Which of these 13 films with (10-10) faces comes to a surface energy of 2.44 J/m² within 0.08 J/m²? Candidates are taken one at a time, with EAM calculations in LAMMPS. Earlier calculations give the following values of mean nearest-neighbour distance for the candidates.

```json
[
  {"candidate": "ZrTi(10-10)", "crystal structure": "P-3m1", "film": "10.5 Å", "mean nearest-neighbour distance (Å)": 2.951},
  {"candidate": "AgAu(10-10)", "crystal structure": "R-3m", "film": "4.2 Å", "mean nearest-neighbour distance (Å)": 2.730},
  {"candidate": "Al2Co(10-10)", "crystal structure": "P-3m1", "film": "4.8 Å", "mean nearest-neighbour distance (Å)": 2.493},
  {"candidate": "AlAg(10-10)", "crystal structure": "R-3m", "film": "5.1 Å", "mean nearest-neighbour distance (Å)": 2.739},
  {"candidate": "TaCu(10-10)", "crystal structure": "R-3m", "film": "6.4 Å", "mean nearest-neighbour distance (Å)": 2.592},
  {"candidate": "Co(10-10)", "crystal structure": "hcp", "film": "13.0 Å", "mean nearest-neighbour distance (Å)": 2.474},
  {"candidate": "TaAl(10-10)", "crystal structure": "R-3m", "film": "6.7 Å", "mean nearest-neighbour distance (Å)": 2.776},
  {"candidate": "Ag2Pd7(10-10)", "crystal structure": "P-31m", "film": "8.3 Å", "mean nearest-neighbour distance (Å)": 2.688},
  {"candidate": "Mg(10-10)", "crystal structure": "hcp", "film": "16.5 Å", "mean nearest-neighbour distance (Å)": 3.152},
  {"candidate": "AuPd(10-10)", "crystal structure": "R-3m", "film": "5.7 Å", "mean nearest-neighbour distance (Å)": 2.711},
  {"candidate": "Mg5Pb(10-10)", "crystal structure": "P-62m", "film": "4.8 Å", "mean nearest-neighbour distance (Å)": 3.186},
  {"candidate": "CoPt(10-10)", "crystal structure": "R-3m", "film": "4.6 Å", "mean nearest-neighbour distance (Å)": 2.485},
  {"candidate": "Al2Cu(10-10)", "crystal structure": "P-3m1", "film": "14.7 Å", "mean nearest-neighbour distance (Å)": 2.616}
]
```

As a guide: in earlier results for films with (10-10) faces, a larger mean nearest-neighbour distance usually came with a lower surface energy.

1. First up is AgAu(10-10), which gives 1.10 J/m².
2. As the result is below the target, the next candidate should have a smaller mean nearest-neighbour distance. Co(10-10), at 2.474 Å, comes out at 2.41 J/m².

This is the crystal we were looking for, so the search stops here.